The aim is to find, among 13 crystals that contain antimony, one with a bulk modulus of 34 GPa to within 5 GPa. Each candidate is calculated in turn with MACE-MPA-0 in MACE. Earlier calculations already provide the mean nearest-neighbour distance for every candidate, listed here.

```
candidate,structure,mean nearest-neighbour distance (Å)
GaIn5SbAs5,P3m1,2.649
WMoSbAsP2,Pm,2.441
BaSr3Sb2O,I4mm,2.928
AlIn5SbAs5,Pm,2.625
Sr5Sb3O12,P-1,2.141
Al3InSb3N,R3m,2.271
B6SbAsP4,C222,2.011
Ga2B2Sb3P,R3m,2.279
BiSb6As,R3m,2.866
Al2Ni6BiSb,Pmm2,2.418
Sc4Pd3PtSb4,P-43m,2.745
Hf4CoIr3Sb4,P-43m,2.673
AlGa4Sb5,Imm2,2.683
```

Earlier results for crystals that contain antimony show that those with a larger mean nearest-neighbour distance mostly have a lower bulk modulus. This guides the choice of candidates.

The calculation for Sr5Sb3O12, the first candidate, yields a bulk modulus of 108 GPa. This is too high, so the next candidate has a larger mean nearest-neighbour distance: AlIn5SbAs5, with 2.625 Å. It gives 51 GPa. A linear estimate from the last two results gives a mean nearest-neighbour distance of about 2.769 Å. The closest remaining candidate is Sc4Pd3PtSb4, at 2.745 Å, which yields 100 GPa. Against the rule of thumb, Sc4Pd3PtSb4 took the value further from the target. The mean nearest-neighbour distance alone does not decide the outcome, and we go on. Since the value is above the target, we turn to BaSr3Sb2O, with a larger mean nearest-neighbour distance of 2.928 Å. It returns 38 GPa. This is within the tolerance, so this crystal is the one sought.